**Band gap across crystals that contain barium: a screening study**

Using optB88-vdW in VASP 6.6.1, candidates from 13 crystals that contain barium are calculated one after another to find a band gap of 3.30 eV, within 0.10 eV. Each candidate's formation energy, known from earlier calculations, appears in the following table.

| candidate | formation energy (eV/atom) |
|---|---|
| Ba2LaSbO6 (Fm-3m) | −2.9269 |
| BaSrZn2O4 (Amm2) | −2.3480 |
| Ba2AgAuBi2 (P-6m2) | −0.7921 |
| BaAuBi (P6_3/mmc) | −0.8644 |
| BaCd2S3 (Cmmm) | −1.0456 |
| BaAgBi (P6_3/mmc) | −0.7202 |
| Ba3Sn2O7 (I4/mmm) | −2.6087 |
| BaZnO2 (Cmcm) | −2.3295 |
| Ba2AgAuBi2 (P-3m1) | −0.7877 |
| Ba2YSbO6 (Fm-3m) | −3.0231 |
| Ba2LuSbO6 (Fm-3m) | −3.0120 |
| Ba2GaSbO6 (P4/mmm) | −2.4204 |
| Ba3Zr2O7 (I4/mmm) | −3.5573 |

In earlier results for crystals that contain barium, the band gap is mostly smaller where the formation energy is higher. This is used to choose the next candidate.

A first calculation, for BaZnO2, yields a band gap of 2.24 eV. Too low. Next comes Ba2LuSbO6, whose formation energy is lower, at −3.0120 eV/atom, and its result is 3.35 eV. That value lies close enough to 3.30 eV, and this crystal ends the search after two runs.